### Screening crystals of space group Pm for a target volume per atom

We look among 9 crystals of space group Pm for one with a volume per atom of 15.99 Å³, within 0.20 Å³. The volume per atom is calculated for one candidate at a time, with MACE-MPA-0 in MACE 0.3.16. Below, each candidate appears with its known mean atomic mass.

| candidate | mean atomic mass (u) |
|---|---|
| VCrB7C | 19.1 |
| Ga3In3As4N2 | 73.4 |
| Al2Ga3In3N8 | 45.0 |
| Zr4Ti3VSi8 | 49.0 |
| Nb3WC2N2 | 64.3 |
| Zr2TiMoSi4 | 54.8 |
| SiGeSn2O8 | 38.8 |
| Ge2SiN4 | 32.8 |
| ZrSi2SnO8 | 32.8 |

In earlier results for crystals of space group Pm, a larger volume per atom mostly comes with a higher mean atomic mass. Candidates are chosen with this in mind.

1. The first candidate is Ge2SiN4. Its volume per atom comes out at 11.93 Å³.
2. Since the value is too low, we try Al2Ga3In3N8. Its mean atomic mass of 45.0 u is higher. The result is 12.83 Å³.
3. Below the target, the search moves to a higher mean atomic mass and takes Zr2TiMoSi4 (54.8 u). This gives 16.06 Å³.

The tolerance is met. The search is complete after three runs.